**Determination of the share of Te replaced by S that yields a target band gap in Ga2TeSe (single layer)**

This section determines the share of Te replaced by S at which the band gap of Ga2TeSe (single layer) equals 1.87 eV to within 0.02 eV, using PBEsol+D3 calculations in PySCF 2.15.1. The crystal structures used here had previously been relaxed with PBE. Within the present scheme, calculations are possible exclusively at 0, 33.3, 66.7 and 100 %.

The search begins at 33.3 %, where the value is 1.59 eV. The value falls short of the target. Since one run does not indicate the direction of change, a second calculation is made at 0 %. It gives 1.13 eV. A linear estimate from the last two runs gives about 54 %. Since 66.7 % is the nearest available setting, it is used next, yielding 1.82 eV. The change was in the right direction but insufficient, so the next run is made further on, at 100 %. It yields 1.88 eV. The target, 1.87 eV, is thus reached within the tolerance after four runs.